Target: a bulk modulus of 56.40 GPa, within 8.00 GPa. Candidates: 8 crystals of space group P2/m. Method: MACE-MPA-0+D3(BJ) in MACE 0.3.16, one candidate per run. Earlier calculations give the volume per atom of each candidate:

| candidate | volume per atom (Å³) |
|---|---|
| Si2GeSnO8 | 9.37 |
| Sb4Te3S3 | 27.72 |
| Bi4Te3S3 | 30.00 |
| WMoTeSe3 | 21.70 |
| HfPtSe4 | 22.72 |
| Sb4Te5Se | 30.63 |
| ZrSi3O8 | 9.08 |
| NaSbTeSe | 27.78 |

For crystals of space group P2/m, earlier results show volume per atom and bulk modulus mostly moving in opposite directions. A larger volume per atom therefore points to a lower bulk modulus. Candidate one is NaSbTeSe, at 36.15 GPa. A smaller volume per atom should raise the result, so Sb4Te3S3 (27.72 Å³) follows and gives 30.49 GPa. For Sb4Te3S3, the result moved away from the target. The volume per atom is only a rough guide, and another candidate comes next. Since the result lies below the target, HfPtSe4 comes next, with a smaller volume per atom of 22.72 Å³. Its value is 42.28 GPa. The value falls short of the target, which points to a smaller volume per atom. WMoTeSe3, with 21.70 Å³, gives 57.66 GPa. That matches the target of 56.40 GPa, so this is the crystal sought. The search ends after four runs.